Using VASP with PBEsol, several runs were made to find the share of Nb replaced by Ta at which NbP (I4_1md) has a Young's modulus of 308.3 GPa, allowing a difference of 2.0 GPa. Only a fixed set of settings is available for the runs, namely 0, 25, 50, 75 and 100 %.

Starting at 100 %, the calculated value is 330.3 GPa. Since the first result was too high and it came from the setting at the very end of the range, the search had to move in the only direction left. This led to 50 %, which gave 309.3 GPa. Since this lies within the tolerance, no further runs are needed.